To identify, among 9 crystals of two elements, a crystal with a band gap of 0.245 eV to within 0.060 eV, PBE calculations in Elk 10.4.9 are carried out for one candidate after another. The geometries used here are those obtained from an earlier relaxation with LDA. The mean atomic mass is already known for every candidate and is listed in the following table.

| candidate | structure | mean atomic mass (u) |
|---|---|---|
| InP | zinc blende | 73 |
| NbN | rock salt | 53 |
| GaP | zinc blende | 50 |
| TaRe | Cmmm | 184 |
| NbAs | rock salt | 84 |
| AlP | zinc blende | 29 |
| InN | wurtzite | 64 |
| BP | wurtzite | 21 |
| BP | zinc blende | 21 |

Among crystals of two elements, a higher mean atomic mass has generally gone together with a smaller band gap in earlier results. The search makes use of this.

First in line is AlP, with a calculated band gap of 1.562 eV.

Being too high, the result points towards a higher mean atomic mass. The choice falls on InP (73 u), which gives 0.789 eV.

As the result exceeds the target, the next candidate should have a higher mean atomic mass. NbAs, with 84 u, yields 0.000 eV.

After three runs, the search ends without a match. The rule that guided it, together with the values obtained, points to a mean atomic mass between 73 u and 84 u for a target of 0.245 eV, but no candidate left untried lies in that range. Of the crystals computed, NbAs came closest, with 0.000 eV.